The biaxial strain in the (100) plane at which the effective hole mass of W4TeSe6S (Cm) reaches 1.15 mₑ, within 0.01 mₑ, is sought by calculations with rev-vdW-DF2 in VASP. No settings other than -2.25, -1.5, -0.75 and 0 % can be used for runs.

The search is started at 0 %, where 0.99 mₑ is obtained. The first run was made at one end of the available settings, and its value was too low. Only settings on one side remain, so -1.5 % was run next. It gave 1.15 mₑ. The tolerance is met, and the search is concluded after two runs.